The task is to identify, among 11 crystals that contain scandium, one with an effective hole mass of 1.093 mₑ within 0.060 mₑ. Calculations with LAK in VASP 6.6.1 are carried out for one candidate at a time. The structures used here were relaxed beforehand with r2SCAN.

For each candidate, the minimum direct gap has been determined in earlier calculations. These values are as follows.

```
candidate  structure  minimum direct gap (eV)
Sc3AlInN5        R3m                    2.276
YSc4InN6          Cm                    1.184
LaYSc2O6       P-3m1                    3.769
YScAl2O6      P2_1/c                    4.052
ScAlO3            Cm                    3.773
ScTaO4        I4_1md                    4.151
ScAlN2            Cm                    3.305
YScIn2N4          Pm                    1.882
LaLuSc2O6      P-3m1                    3.612
Sc2AlN3         C2/m                    1.192
Sc4InN5         I4/m                    2.023
```

Within crystals that contain scandium, earlier results suggest that the effective hole mass is mostly larger where the minimum direct gap is larger. The candidates are chosen with this in mind. The first candidate is ScTaO4, whose effective hole mass comes out as 2.128 mₑ. Since the value exceeds the target, the next candidate was chosen with a smaller minimum direct gap. This is Sc3AlInN5, at 2.276 eV, and the result was 0.653 mₑ. As the value is too low, the search moved to a larger minimum direct gap, taking ScAlN2 (3.305 eV). The outcome was 1.283 mₑ. The search now ends without a result. According to the results so far and the rule that directed the search, a minimum direct gap between 2.276 eV and 3.305 eV would be needed. None of the candidates not yet tried has a value in that range. The closest result belongs to ScAlN2, with 1.283 mₑ.